### Going through point defects in crystals that contain selenium to match a change in volume per atom

Let's search 14 point defects in crystals that contain selenium for one whose change in volume per atom comes to 28.0 %, within 0.2 %, calculating one candidate at a time with PBEsol in VASP.

Here is the distance to the site's neighbours for every candidate, taken from earlier calculations:

\begin{tabular}{lrrr}
\hline
candidate & crystal structure & defect & mean distance to neighbours (Å) \\
\hline
InCuSe2 & I-42d & 25\% Cd & 2.6239 \\
ZnCd3TeSe3 & P3m1 & Cl-doped, cell of 32 atoms & 2.7154 \\
AlInAg2Se4 & I-4 & Ga-doped, cell of 32 atoms & 2.4265 \\
InMo6Se8 & R-3 & Br-doped, cell of 30 atoms & 2.5502 \\
Zn4TeSe2S & Pmm2 & I-doped, cell of 32 atoms & 2.7802 \\
MgSe & zinc blende & I-doped, cell of 32 atoms & 2.9821 \\
MgZnSnSe4 & I-4 & Na-doped, cell of 35 atoms & 2.7786 \\
CdPbSe2 & P6\_3mc & Al-doped, cell of 32 atoms & 2.4233 \\
AgBiSe2 & R-3m & 12.5\% Sb & 2.9357 \\
ZnCdSe2 & P3m1 & P-doped, cell of 36 atoms & 2.4252 \\
Se & Pbam & 12.5\% I & 3.2763 \\
CdHgSeS & R3m & Au-doped, cell of 28 atoms & 2.5156 \\
CdHg5SeS5 & P3m1 & N-doped, cell of 36 atoms & 2.1959 \\
GaCuSe2 & P3m1 & Sn-doped, cell of 36 atoms & 2.8973 \\
\hline
\end{tabular}

Earlier results for point defects in crystals that contain selenium show that those with a larger distance to the site's neighbours mostly have a larger change in volume per atom, so we use that to choose.

The search opens with N-doped CdHg5SeS5, with a change in volume per atom of −2.4 %. Below the target. Next is Se with 12.5% I, whose distance to the site's neighbours is larger at 3.2763 Å, giving 28.1 %. That matches 28.0 %, so the search ends here after two runs.